## Finding the pressure at which CrSi2 (P6_222) has a given mean nearest-neighbour distance

Exercise: at which pressure does the mean nearest-neighbour distance of CrSi2 (P6_222) reach 2.451 Å, within 0.001 Å? We answer this with calculations using r2SCAN in VASP. Only the following settings can be computed: 0, 1.5, 3 and 4.5 GPa.

Start with 0 GPa. The calculation returns 2.453 Å. We have a value that is too high. It is known that pressure usually brings the atoms closer together. This points to 1.5 GPa as the next setting. That run gives 2.448 Å. Compare the neighbouring settings 0 GPa and 1.5 GPa. One result lies above 2.451 Å and one below. Neither is within the tolerance, so no setting fits. The nearer result belongs to 0 GPa: 2.453 Å. A straight line between them meets the target at about 0.6 GPa.